We search for the share of Zn replaced by Hg at which the density of ZnTe (zinc blende) equals 6.4 g/cm³ within 0.1 g/cm³, using PBEsol in SIESTA. Runs can only be done at 0, 25, 50, 75 and 100 %. Nothing in between is available.

A first run at 25 % gives a value of 6.2 g/cm³. This is too low, and a single run does not show which way to go. A second run at 50 % gives 6.8 g/cm³. Between the neighbouring settings 25 % and 50 % the result passes 6.4 g/cm³, yet neither lands within the tolerance. 25 % is nearer, at 6.2 g/cm³. By straight-line interpolation, the target would be reached at about 33 %.